For LaNi5 (P6/mmm), the strain normal to the plane depends on biaxial strain in the (0001) plane. The aim is a value of 1.15 %, within 0.10 %. The calculations are done with PBEsol in Quantum ESPRESSO. The settings at which a calculation may be performed are restricted to -1.6, -0.8, +0.8 and +1.6 %.

The search begins at +1.6 %. There the value is −1.19 %. So far the result was too low. It is known that a crystal that is stretched in a plane usually gets thinner across it. That pointed to +0.8 % as the next setting. The run gave −0.59 %.

Draw a straight line through the last two results. It meets the target near −1.52 %. The closest setting is −1.6 %, which gives 1.16 %. This result is within the tolerance. In total the search used three runs.